This search looks for the strain along [001] under uniaxial stress that gives Zn2Al5Cu3 (Cm) a mean nearest-neighbour distance of 2.4736 Å, within 0.0005 Å. All runs use PBEsol in VASP. Only a fixed set of settings is available for runs, namely -2.4, -1.2, 0, +1.2 and +2.4 %.

At 0 %, the first calculation gives 2.4770 Å. So far the result is too high. The physics helps here: stretching a crystal usually moves its atoms apart. Following that, we go to -1.2 %, which gives 2.4754 Å. A linear estimate from the last two runs gives about -2.6 %. The nearest setting we can use is -2.4 %, and it gives 2.4736 Å. That lands within the tolerance, so we are done after three runs.